# Screening crystals of space group I-4m2 by elastic constant C33

The question was which of 11 crystals of space group I-4m2 has an elastic constant C33 of 90 GPa, within 9 GPa. The elastic constant C33 had to be calculated with PET-OMAD-S in UPET for one candidate at a time.

For each candidate, the mean nearest-neighbour distance has been calculated previously and is given in the following table.

```
candidate   mean nearest-neighbour distance (Å)
Al2InN3                                  1.9478
Al2InSb3                                 2.6941
Si4GeSn                                  2.4113
Cd7Se2S5                                 2.5426
KLiZnTe2                                 2.9017
ZrTa3Si4C8                               1.9622
Al2InP3                                  2.4015
Al2InAs3                                 2.4926
Al3Sb2P                                  2.5342
Al2GaSb3                                 2.6567
B3AsN2                                   1.6895
```

Earlier results for crystals of space group I-4m2 show that those with a larger mean nearest-neighbour distance mostly have a lower elastic constant C33. I used this to guide the choice of candidates.

The search began with Al2InSb3, which gave 68 GPa. To bring the value up, the next crystal needed a smaller mean nearest-neighbour distance. I took Al2GaSb3, with 2.6567 Å, and the result was 73 GPa. As the value was too low, I moved to Cd7Se2S5, whose mean nearest-neighbour distance of 2.5426 Å is smaller. It gave 68 GPa. This went against the rule of thumb: with Cd7Se2S5, the value moved further from the target. Evidently the mean nearest-neighbour distance is not the only factor, and I continued. As the value was too low, I moved to Al2InAs3, whose mean nearest-neighbour distance of 2.4926 Å is smaller. It gave 88 GPa. That result identifies the crystal I was looking for, and no further candidates were examined.